Which of the crystals that contain indium has the wanted band gap

Among 10 crystals that contain indium, I looked for one with a band gap of 2.0 eV to within 0.1 eV, running PBE0@PBE in GPAW on one candidate after the other. Before these calculations, the structures had been relaxed with PBE+D3(BJ). For each candidate the mean atomic mass is already available, as listed here.

<table>
<tr><th>candidate</th><th>structure</th><th>mean atomic mass (u)</th></tr>
<tr><td>AlGaIn2N4</td><td>Pmm2</td><td>47.80</td></tr>
<tr><td>GaIn3Se4</td><td>Pm</td><td>91.26</td></tr>
<tr><td>In4TeSe2S</td><td>Pm</td><td>97.11</td></tr>
<tr><td>In2TeSe</td><td>Cm</td><td>109.05</td></tr>
<tr><td>InAgP2O6</td><td>C2</td><td>38.06</td></tr>
<tr><td>Ga3InTeSe3</td><td>P3m1</td><td>86.06</td></tr>
<tr><td>GaInSeS</td><td>Pm</td><td>73.89</td></tr>
<tr><td>InAuP2O6</td><td>C2</td><td>46.97</td></tr>
<tr><td>In4Se3S</td><td>Pm</td><td>91.03</td></tr>
<tr><td>In2SeS</td><td>C2/m</td><td>85.17</td></tr>
</table>

Among crystals that contain indium, a higher mean atomic mass has mostly gone with a smaller band gap in earlier results, so the next candidate is chosen accordingly.

For Ga3InTeSe3, the first candidate, the result is 1.7 eV. The result is below the target, so I moved to a crystal with a lower mean atomic mass, namely In2SeS at 85.17 u. It gives 1.6 eV. The result for In2SeS moved away from the target, against the rule of thumb, so the mean atomic mass is not all that matters here. The search goes on. Since the value falls short, a candidate with a lower mean atomic mass comes next. That is GaInSeS (73.89 u), which gives 2.1 eV. That is within the tolerance, so this crystal is the one being looked for.